Here we search among crystals. There are 15 films that contain tantalum to choose from. We want a density of states near the Fermi level of 0.24 states/eV per atom (within 0.02 states/eV per atom). Each calculation uses the unnamed code with PBEsol and covers one candidate.

Earlier calculations give the mean nearest-neighbour distance of each candidate. They are listed below.

| candidate | crystal structure | film | mean nearest-neighbour distance (Å) |
|---|---|---|---|
| Ta2C(10-10) | CdI2 type | 13.4 Å | 2.1494 |
| HfTaNbC3(110) | I4mm | 9.0 Å | 2.1547 |
| TaSiC2(11-20) | R3m | 9.6 Å | 1.9051 |
| Ta5As4(110) | I4/m | 20.8 Å | 2.6218 |
| TaAl3(100) | I4/mmm | 7.7 Å | 2.6925 |
| TaMoO4(100) | Cmmm | 13.9 Å | 1.9641 |
| Ta5CoMo4(110) | P4/mmm | 6.8 Å | 2.6618 |
| HfTaC2(11-20) | R-3m | 6.4 Å | 2.1109 |
| TaW6(001) | C2/m | 7.0 Å | 2.6182 |
| Ta2AsP(11-20) | P-6m2 | 8.3 Å | 2.4988 |
| TaNb3Ru4(010) | – | 12 Å, Nb at the surface | 2.6146 |
| TaW3Mo(010) | Fmm2 | 6.7 Å | 2.6921 |
| TaVC2(10-10) | R-3m | 4.4 Å | 2.0150 |
| TaNbIr2(101) | – | 9 Å, Ta at the surface | 2.6843 |
| TiTaSi3Ge(110) | – | 8 Å, Ge at the surface | 2.5180 |

In earlier results for films that contain tantalum, mean nearest-neighbour distance and density of states near the Fermi level mostly rise together. So we pick candidates by their mean nearest-neighbour distance.

We start with Ta2AsP(11-20). The result is 0.47 states/eV per atom.

Above the target, so the next candidate should have a smaller mean nearest-neighbour distance. HfTaNbC3(110), at 2.1547 Å, gives 0.24 states/eV per atom.

This crystal meets the target, 0.24 states/eV per atom, and we stop after two runs.